For Li2Se (antifluorite), the biaxial strain in the (001) plane is varied until the calculated minimum direct gap equals 3.31 eV within 0.01 eV. All runs use PBEsol in Quantum ESPRESSO 7.5. Calculations are available only at the following settings: 0, +0.5, +1 and +1.5 %.

An initial run is made at 0 % and gives 3.36 eV. With the first run at the limit of the range giving too high a value, the remaining settings all lie on one side of it. Of these, +1 % is taken next. The result is 3.26 eV.

Using a linear estimate from the last two runs, the target lies at about +0.50 %. The nearest available setting, +0.5 %, gives 3.31 eV. This meets the tolerance, and the search is complete after three runs.